# Finding the share of Ba replaced by Ca that gives Ba2PdO3 (Immm) a chosen mean nearest-neighbour distance

At what share of Ba replaced by Ca does the mean nearest-neighbour distance of Ba2PdO3 (Immm) reach 2.23 Å, within 0.01 Å? Calculations with MACE-MPA-0 in MACE answer this. The choice of setting is limited to 0, 25, 50, 75 and 100 %.

We start at 0 % and get 2.28 Å. The result is too high, and the first run sat at the edge of the range. So only one direction is left. Running 25 % gives 2.23 Å. Close enough to the target of 2.23 Å. The search ends after two runs.